**Locating a wanted electron affinity among films with (11-20) faces**

This entry searches 12 films with (11-20) faces for an electron affinity of 3.39 eV within 0.09 eV, calculating one candidate at a time by PBEsol in CP2K. The structures used here had been relaxed beforehand with PBE, not with the method of the calculations themselves.

The band gap of each candidate is known from earlier calculations and is listed below.

```json
[
  {"candidate": "Ga3AlN4(11-20)", "crystal structure": "P3m1", "film": "8.0 Å", "band gap (eV)": 1.7},
  {"candidate": "Al3GaPN3(11-20)", "crystal structure": "P3m1", "film": "6.6 Å", "band gap (eV)": 1.4},
  {"candidate": "AlCuTe2(11-20)", "crystal structure": "R-3m", "film": "8.0 Å", "band gap (eV)": 1.8},
  {"candidate": "LiBiO3(11-20)", "crystal structure": "R-3c", "film": "5.5 Å", "band gap (eV)": 0.4},
  {"candidate": "ZnGeN2(11-20)", "crystal structure": "P3m1", "film": "6.4 Å", "band gap (eV)": 0.4},
  {"candidate": "Ge3Sn(11-20)", "crystal structure": "R3m", "film": "4.2 Å, H-capped", "band gap (eV)": 1.5},
  {"candidate": "In3SbAsN(11-20)", "crystal structure": "P3m1", "film": "4.2 Å", "band gap (eV)": 1.3},
  {"candidate": "LaLuO3(11-20)", "crystal structure": "P3m1", "film": "7.5 Å", "band gap (eV)": 2.8},
  {"candidate": "YAlO3(11-20)", "crystal structure": "R-3c", "film": "8.0 Å", "band gap (eV)": 3.8},
  {"candidate": "LuYBiAs(11-20)", "crystal structure": "R3m", "film": "4.2 Å", "band gap (eV)": 0.6},
  {"candidate": "MgPbSeS(11-20)", "crystal structure": "R3m", "film": "4.0 Å", "band gap (eV)": 2.3},
  {"candidate": "AlN(11-20)", "crystal structure": "wurtzite", "film": "11.0 Å", "band gap (eV)": 2.9}
]
```

For films with (11-20) faces, earlier results show that a smaller electron affinity mostly comes with a larger band gap. This guides my choice among the candidates. In3SbAsN(11-20) comes first and gives 3.93 eV. Too high. I therefore pick AlCuTe2(11-20), whose band gap is larger at 1.8 eV, and obtain 3.36 eV. This crystal meets the target of 3.39 eV, so the search ends here.